The question is which of 9 films that contain aluminium has an ionisation energy of 5.800 eV, to within 0.090 eV. The ionisation energy is calculated for one candidate at a time with LDA in CP2K 2026.2. From earlier work, the band gap of each candidate is as follows.

```
candidate	crystal structure	film	band gap (eV)
Zn7Al7Sb2P5S7(11-20)	–	13 Å, Sb at the surface	1.5
AlGa4Sb5(100)	Imm2	8.7 Å	0.6
Al5Ga3In2N10(11-20)	–	8 Å, In at the surface	1.4
Al3In2N5(001)	–	10 Å, In at the surface	0.5
Sc2Al4Ga3N9(010)	–	14 Å, Sc at the surface	1.5
Al2PN(11-20)	P3m1	3.5 Å	2.6
Al5GaO9(0001)	–	13 Å, Ga at the surface	4.1
AlGaPN(11-20)	R3m	5.3 Å	0.6
Zn7Al7P5S7N2(11-20)	–	13 Å, N at the surface	1.6
```

For films that contain aluminium, earlier data show a higher ionisation energy mostly accompanying a larger band gap. That trend informs which candidate comes next.

We begin with Zn7Al7Sb2P5S7(11-20). Its ionisation energy is calculated as 5.646 eV. As the result is below the target, the next candidate should have a larger band gap. Zn7Al7P5S7N2(11-20), at 1.6 eV, comes out at 5.463 eV. With Zn7Al7P5S7N2(11-20) the value moved away from the target rather than towards it, which shows that band gap is not the whole story. The search continues. Since that is too low, Al2PN(11-20) is run next for its larger band gap (2.6 eV). It gives 5.862 eV. This crystal meets the target of 5.800 eV, so no further candidates need checking.